## Search among crystals that contain cadmium for a crystal with a specified mean nearest-neighbour distance

To identify a crystal with a mean nearest-neighbour distance of 2.5985 Å (tolerance 0.0400 Å) among 11 crystals that contain cadmium, PET-OMat-S calculations were run in UPET for one candidate at a time.

The search was guided by the known mean atomic mass of each candidate, given in the table below.

\begin{tabular}{lrr}
\hline
candidate & structure & mean atomic mass (u) \\
\hline
Zn4CdSe5 & R3m & 76.9 \\
MgCdC2O6 & R-3 & 25.7 \\
CdSnAsP & Cc & 84.3 \\
CdCu3SiSnO8 & R3m & 41.3 \\
YCd & CsCl type & 100.7 \\
LiCd & Fd-3m & 59.7 \\
Cd2TeSe & Pmn2\_1 & 107.8 \\
Cd6SeS5 & Cm & 76.1 \\
MgCdHgO3 & Cmc2\_1 & 64.2 \\
Mg3Zn2CdTe6 & Cm & 90.1 \\
Mg5Cd2O7 & C2/m & 32.7 \\
\hline
\end{tabular}

The choice was guided by earlier results for crystals that contain cadmium, in which a higher mean atomic mass mostly went with a larger mean nearest-neighbour distance.

For CdCu3SiSnO8, the first crystal calculated, the result was 1.8840 Å. The result was too low, so a crystal with a higher mean atomic mass was chosen next: Cd6SeS5, with a mean atomic mass of 76.1 u. It gave 2.5786 Å. With this result, the crystal that was looked for had been found.